Search for the biaxial strain in the (110) plane that yields a target in-plane stress in Si2Sn (I-4m2)

The biaxial strain in the (110) plane required for the in-plane stress of Si2Sn (I-4m2) to reach -0.9 GPa, within a tolerance of 0.2 GPa, is located by a series of GFN1-xTB runs in tblite 0.8.0. Runs could be performed at -1.6, -0.8, +0.8 and +1.6 % only.

An initial run at -1.6 % yields -1.6 GPa. Because more stretching needs more tensile stress and the current value was too low, -0.8 % was chosen for the next run, giving -0.8 GPa. The result falls within the tolerance, and the search was terminated at this point. An interpolated setting of about -0.900 % is obtained for a value of exactly -0.9 GPa.